This section looks for one among 12 crystals that contain yttrium with a bulk modulus of 111.56 GPa, within 6.00 GPa. Candidates are calculated one at a time with PBEsol in VASP. For each candidate, the mean nearest-neighbour distance is already known from earlier calculations. The following table gives these values.

```
candidate  structure  mean nearest-neighbour distance (Å)
KYSO            P2/m                               2.5444
YIn2N3          Immm                               2.3237
LuYPt2Sb2      P-4m2                               2.8048
CaYAsS        P4/mmm                               2.8487
YZn             R-3m                               2.9904
LuYP2O8        I-4m2                               1.6693
Y3TlC          Pm-3m                               2.6314
NaYF4           R-3m                               2.2475
CsYSe2          R-3m                               3.0353
Y2Sc3N5         Immm                               2.2749
Y2Sc5GaN8     P4/mmm                               2.2160
Y4Sb3P         Pm-3m                               3.0027
```

Earlier results for crystals that contain yttrium show that those with a larger mean nearest-neighbour distance mostly have a lower bulk modulus. This guides the choice.

First, Y2Sc5GaN8 is calculated. The result is 196.08 GPa.

Since this is too high, LuYPt2Sb2 is chosen next. Its mean nearest-neighbour distance, 2.8048 Å, is larger. It gives 113.31 GPa.

This crystal fits. Two runs were made in all.